Searching crystals of three elements for a given density

The task is to pick, from 16 crystals of three elements, a crystal whose density is 6.6 g/cm³, within 0.2 g/cm³. The density is computed with r2SCAN+rVV10 in VASP 6.6.1, one candidate after another.

For each candidate, the known mean atomic mass is given in the following table.

| candidate | structure | mean atomic mass (u) |
|---|---|---|
| MoTeS | P-6m2 | 85.2 |
| MgTiN2 | R-3m | 25.0 |
| AlB2N3 | P-3m1 | 15.1 |
| GeSnO3 | C2/m | 47.9 |
| PtSn3S8 | C2/m | 67.3 |
| GeSnO2 | Pmn2_1 | 55.8 |
| AlB2N3 | C2/m | 15.1 |
| In2PN | P-3m1 | 68.7 |
| NaInO | P4/mmm | 51.3 |
| LaOF | half-Heusler | 58.0 |
| GeSnSe2 | P2_1/c | 87.3 |
| Mo2Si3Ge | Amm2 | 58.1 |
| SnTeSe | P-3m1 | 108.4 |
| W2TeS3 | P3m1 | 98.6 |
| YScN2 | R3m | 40.5 |
| NaCuBr2 | R-3m | 61.6 |

In crystals of three elements, the mean atomic mass and density have tended to move together in earlier results: a higher mean atomic mass mostly means a higher density. That guides the search.

1. For the first calculation I took NaCuBr2. The result is 4.7 g/cm³.
2. This is too low. Going to a higher mean atomic mass leads to W2TeS3, at 98.6 u, which gives 8.3 g/cm³.
3. A linear estimate based on the last two results points to a mean atomic mass of around 81.1 u. I took MoTeS, whose mean atomic mass of 85.2 u is closest, and got 6.6 g/cm³.

This crystal matches the target within tolerance, which ends the search.